At which biaxial strain in the (0001) plane does the volume per atom of VSnS4 (P3m1) come to 19.75 Å³, within 0.03 Å³? Calculations with PET-OMat-S+D3(BJ), run in UPET, are used to settle this. The available settings are -2.25, -1.5, -0.75 and 0 %, and runs at any other setting are not possible.

At 0 %, the starting point, the result is 19.95 Å³.

It is known that stretching a crystal usually gives it more volume. With the value so far too high, the workflow continues on the side this indicates and calculates -1.5 %, which yields 19.52 Å³.

Following a straight line through the previous two runs, the target should lie near -0.70 %. The nearest setting that can be used is -0.75 %, and it yields 19.74 Å³.

The result is within the tolerance, so the workflow accepts it and stops the search.